The lattice parameter a of MgCu2 (cubic Laves) as a function of pressure

The question here is which pressure gives MgCu2 (cubic Laves) a lattice parameter a of 6.9544 Å, within 0.0200 Å, and we settled it with PBEsol calculations in VASP. Calculations are available only at 0, 5, 10, 15 and 20 GPa, so the answer is limited to these settings.

We started at 15 GPa, which gives 6.6893 Å. Given that pressure usually shortens the lattice parameters, a value that is too low points toward 5 GPa, and the run there gave 6.8424 Å. A straight line through the last two runs reaches the target at about -2.3 GPa. The nearest available setting is 0 GPa, which gives 6.9416 Å. The target, 6.9544 Å, is thus reached within the tolerance after three runs, and the search ends.

The table below lists all runs described above, in the order in which they were made.

```
pressure (GPa)	a (Å)
15	6.6893
5	6.8424
0	6.9416
```